**Crystals that contain silicon: a search by mean nearest-neighbour distance**

Our task is to find, among 8 crystals that contain silicon, a crystal whose mean nearest-neighbour distance is 2.425 Å, within 0.020 Å. We use vdW-DF-cx in SIESTA 5.4.2 and calculate one candidate after another. We already have the mean atomic mass for all candidates, as listed here:

<table>
<tr><th>candidate</th><th>structure</th><th>mean atomic mass (u)</th></tr>
<tr><td>Mg2SiGeSe6</td><td>R3</td><td>62</td></tr>
<tr><td>Si7Ge</td><td>P-4m2</td><td>34</td></tr>
<tr><td>SiSnC2</td><td>P-4m2</td><td>43</td></tr>
<tr><td>HfSi2O6</td><td>C222</td><td>37</td></tr>
<tr><td>Si3SnC4</td><td>P3m1</td><td>31</td></tr>
<tr><td>SiC</td><td>wurtzite</td><td>20</td></tr>
<tr><td>SiGe</td><td>P-3m1</td><td>50</td></tr>
<tr><td>Si6PbC</td><td>P1</td><td>48</td></tr>
</table>

For crystals that contain silicon, a higher mean atomic mass mostly goes with a larger mean nearest-neighbour distance, as earlier results show. That helps us decide which candidate to try. For Si3SnC4, the first one we try, the mean nearest-neighbour distance is 1.923 Å. The value is below the target. We move to a higher mean atomic mass and pick Si6PbC, with 48 u, which gives 2.186 Å. Too low. So we look for a higher mean atomic mass and choose Mg2SiGeSe6, at 62 u. Its result is 2.543 Å. That is too high, so next we try a crystal with a lower mean atomic mass: SiGe, whose mean atomic mass is 50 u. It gives 2.418 Å. We have found our crystal, so the search is finished.